# Matching a wanted shear modulus within crystals that contain tungsten

The task is to find, among 9 crystals that contain tungsten, one with a shear modulus of 155.1 GPa (within 2.0 GPa). Candidates are calculated one by one using PET-OMAD-S in UPET.

Here is the formation energy of each candidate, from earlier calculations.

```
candidate   structure  formation energy (eV/atom)
Nb2WMoSi8        Cmm2                     -0.5402
VW3Si6Ge2        C2/m                     -0.3543
WMoSi2Ge2        Amm2                     -0.3116
TaW2Mo          F-43m                     -0.0946
Pt2Ir2WMo3       Pmm2                     -0.3339
Ta4VWC6          P3m1                     -0.5014
TaW4CN4         P-6m2                     -0.5277
NbWSi2Ge2        Amm2                     -0.3354
W2Si3C5         I-4m2                      0.1716
```

Among crystals that contain tungsten, a higher formation energy has mostly gone with a lower shear modulus in earlier results. That guides the choice here.

For Ta4VWC6, the first candidate, the calculation gives 159.9 GPa.

That is above the target. A crystal with a higher formation energy should help, so NbWSi2Ge2 (-0.3354 eV/atom) is next, giving 130.1 GPa.

The result is too low. We move to VW3Si6Ge2, whose formation energy is lower at -0.3543 eV/atom, and get 155.1 GPa.

This is the crystal we were looking for, so the search stops here.